Which of the crystals of space group Cmce that contain oxygen reaches a target band gap

Among 8 crystals of space group Cmce that contain oxygen, we look for one with a band gap of 1.32 eV, within 0.10 eV, calculating each candidate separately with PBEsol in GPAW. The candidates and their known values of the mean atomic mass are given below.

```
candidate  mean atomic mass (u)
Bi2TeO6                   71.28
LaSO                      62.32
WBi2O6                    77.53
YTeO                      77.50
InAg3O2                   78.40
SiO2                      20.03
Y2WO6                     50.85
MgHfO3                    50.16
```

Earlier results indicate that, for crystals of space group Cmce that contain oxygen, the band gap is mostly smaller where the mean atomic mass is higher. The choice of candidates follows this pattern.

First in line is YTeO, with a calculated value of 0.00 eV. Too low. A lower mean atomic mass should help, so LaSO (62.32 u) comes next and yields 1.33 eV. That matches the target of 1.32 eV, so this is the crystal that was sought.